# Search for the biaxial strain in the (100) plane that gives Cd4HgTe3Se2 (Imm2) a target volume per atom

The biaxial strain in the (100) plane is to be found at which Cd4HgTe3Se2 (Imm2) has a volume per atom of 31.872 Å³, within 0.030 Å³. Calculations are done with PBEsol in VASP. Only the settings -1, -0.5, 0, +0.5 and +1 % can be used for runs.

A first run at 0 % gives 31.800 Å³. The value so far is too low. Since stretching a crystal usually gives it more volume, +0.5 % was run next. It gave 31.967 Å³. The search ends without a match. Between 0 % and +0.5 %, which are adjacent settings, the target of 31.872 Å³ is crossed, but neither result is within the tolerance. Closest: 0 %, giving 31.800 Å³. By linear interpolation, the target would be reached at about +0.22 %.